Search over pressure for a target band gap of MoSe2 (P6_3/mmc)

The aim is a band gap of 0.69 eV for MoSe2 (P6_3/mmc), within 0.01 eV, and the pressure needed for it is determined by calculation (LDA, Quantum ESPRESSO). Calculations can be carried out only at the following settings: 0, 1, 2 and 4 GPa.

A first run was made at 1 GPa, giving 0.62 eV.

This value is too low, and from a single run the direction of the correction cannot be told, so a second run was made at 0 GPa. It gave 0.70 eV.

The tolerance is met, so the search is ended here.

From interpolation between the runs, exactly 0.69 eV is estimated to occur at about 0.13 GPa.